### Search over the biaxial strain in the (001) plane for a target minimum direct gap of Na2AlInSi4O12 (C2)

Using PBE0@PBE in GPAW, we searched for the biaxial strain in the (001) plane at which the minimum direct gap of Na2AlInSi4O12 (C2) came to 6.670 eV, within 0.020 eV. All crystals had first been relaxed with PBE, and these structures were then used for the calculations. Runs were possible only at the settings -1.2, 0, +1.2 and +2.4 %, so the calculations were limited to these values.

A first run was made at +1.2 %. It gave 6.788 eV. The value was above the target. Since one run could not show the direction, a second run was made at -1.2 %, which gave 7.060 eV. From a straight line through the two most recent runs, the target lay at about +2.2 %. The next run was made at +2.4 %, the nearest available setting, and gave 6.672 eV. This was within the tolerance of the target, so the search ended.

The runs were recorded in the table below in the same order as they were made.

```
strain (%)  minimum direct gap (eV)
1.2                           6.788
-1.2                          7.060
2.4                           6.672
```